To find out at which share of I replaced by H the density of KI (rock salt) equals 1.4 g/cm³ within 0.1 g/cm³, a series of AM05 runs was made in SIESTA. We only have calculations at 0, 25, 50, 75 and 100 %, so those are the settings to choose from.

A first calculation at 50 % comes out at 2.2 g/cm³. Too high so far. To see which way the value moves, we add a run at 100 %, which gives 1.4 g/cm³. That result is within the tolerance, which ends the search.